# Which of the films with (11-20) faces that contain phosphorus has the wanted electron affinity

Which of 11 films with (11-20) faces that contain phosphorus has an electron affinity of 5.103 eV, within 0.050 eV? The electron affinity is calculated with PBE in CP2K, one candidate at a time. These calculations start from structures already relaxed with PBEsol.

We start from earlier calculations of the band gap. The table gives it for every candidate.

```
candidate          crystal structure   film  band gap (eV)
Al2SbP(11-20)                   P3m1  4.1 Å           1.70
Lu2BiP(11-20)                   R-3m  4.0 Å           0.71
ScAl2P3(11-20)                 P-6m2  3.6 Å           0.54
ScInPN(11-20)                    R3m  5.6 Å           0.99
Al4InAs3P2(11-20)                R3m  6.0 Å           0.35
CaCuP(11-20)                P6_3/mmc  4.0 Å           0.92
Al2InAsP2(11-20)                P3m1  6.0 Å           0.44
Al2GaInP4(11-20)                 R3m  3.9 Å           2.10
Al4GaSb2P3(11-20)                R3m  8.1 Å           0.87
Al2PN(11-20)                     R3m  6.9 Å           1.37
LiCrPBr(11-20)                  P3m1  5.3 Å           0.36
```

For films with (11-20) faces that contain phosphorus, band gap and electron affinity mostly move in opposite directions in earlier results. A larger band gap thus points to a smaller electron affinity. This rule is limited to films with (11-20) faces that contain phosphorus.

First comes Al2GaInP4(11-20). The calculated electron affinity is 3.884 eV. Below target. We move to a smaller band gap and calculate ScInPN(11-20), at 0.99 eV. This gives 3.847 eV. With ScInPN(11-20), the value went the wrong way. The band gap alone does not decide the outcome. We go on. Since the result is too low, the next choice is Al4InAs3P2(11-20), with a smaller band gap of 0.35 eV. The calculation gives 5.089 eV. Its result meets the target of 5.103 eV. This crystal is the answer.